Screening crystals of space group Amm2 for a target Young's modulus

Search among 15 crystals of space group Amm2 for a Young's modulus of 68 GPa, tolerance 6 GPa. Method: MACE-MPA-0+D3(BJ) in MACE 0.3.16, one candidate per run.

The candidates and their formation energy, as found in earlier calculations, are as follows.

| candidate | formation energy (eV/atom) |
|---|---|
| Sr2ZrTiO6 | −3.3925 |
| ZnSiO3 | −2.3351 |
| Mg3CdO4 | −2.3631 |
| KScZr2O6 | −3.1977 |
| Sr2HfTiO6 | −3.4906 |
| Ba3HfTi2O9 | −3.4173 |
| KScHf2O6 | −3.3430 |
| La2I3Cl3 | −2.2673 |
| MgZn2CdO4 | −1.7300 |
| MgSiP2O8 | −2.5037 |
| Sr2ZrSnO6 | −2.9515 |
| Ba3Ti2SnO9 | −3.0272 |
| HfTiAl4O10 | −3.2979 |
| Sc4ZrHfO10 | −3.7257 |
| Zn3CdO4 | −1.4111 |

Guide for the choice: among crystals of space group Amm2, a higher formation energy has mostly come with a lower Young's modulus in earlier results. First candidate: KScZr2O6. Its Young's modulus is 130 GPa. Too high. We choose MgSiP2O8, with a higher formation energy of −2.5037 eV/atom. It gives 172 GPa. MgSiP2O8 breaks the rule of thumb. Its result is further from the target, so the formation energy alone is not enough. The search continues. As the value exceeds the target, a crystal with a higher formation energy is chosen next. This is Zn3CdO4, at −1.4111 eV/atom, and the result is 67 GPa. This is the crystal in question, and the search is done.